Task: find the strain along [110] under uniaxial stress that gives TiCoSb (half-Heusler) a maximum zone-centre phonon frequency without LO shift of 275.99 cm⁻¹, within 0.60 cm⁻¹. The answer comes from PBEsol calculations done in the unnamed code. The search is limited to the settings -2.4, -1.2, 0, +1.2 and +2.4 %, since runs are possible there and nowhere else.

At +1.2 %, the first value is 264.11 cm⁻¹.
The result is too low, but a single run does not show the direction. The next run, at +2.4 %, gives 263.64 cm⁻¹.
The last step took the value further from the target. The next run is at 0 %, on the other side, and gives 264.52 cm⁻¹.
The direction was right, but the step was too short. Going further to −1.2 % gives 270.48 cm⁻¹.
By a linear estimate from the last two runs, the target lies at about −2.3 %. The next run uses the nearest setting, −2.4 %, and gives 276.05 cm⁻¹.
This is within the tolerance, and the search ends after five runs.